# Screening crystals of space group I4/mmm by elastic constant C11

The task: find one of 14 crystals of space group I4/mmm whose elastic constant C11 is 291 GPa, within 20 GPa. We calculate candidates one by one with PET-OMAD-S in UPET 0.3.1. We already know the formation energy of every candidate from earlier calculations. Here they are.

| candidate | formation energy (eV/atom) |
|---|---|
| HfTa2C3 | -0.825 |
| ZrPd2 | -0.773 |
| YSc2AlN4 | -1.689 |
| Rb2Mg5Sn3 | -0.232 |
| Sc2AlC2 | -0.457 |
| ZnSn4Te5 | -0.247 |
| LaRu2P2 | -1.082 |
| In2AgSn2 | 0.003 |
| Y3InN4 | -1.351 |
| In2CuSn2 | 0.046 |
| In2AuSn2 | -0.052 |
| Ti2VCN2 | -1.466 |
| SrAg2Si2 | -0.350 |
| SrPd2P2 | -0.898 |

For crystals of space group I4/mmm, earlier results link the two properties: when the formation energy is higher, the elastic constant C11 is mostly lower. We choose candidates with this in mind.

The search begins with ZnSn4Te5, at an elastic constant C11 of 70 GPa.

Too low. LaRu2P2 has a lower formation energy, -1.082 eV/atom. Its result is 287 GPa.

This is within the tolerance of the target, and the search stops after two runs.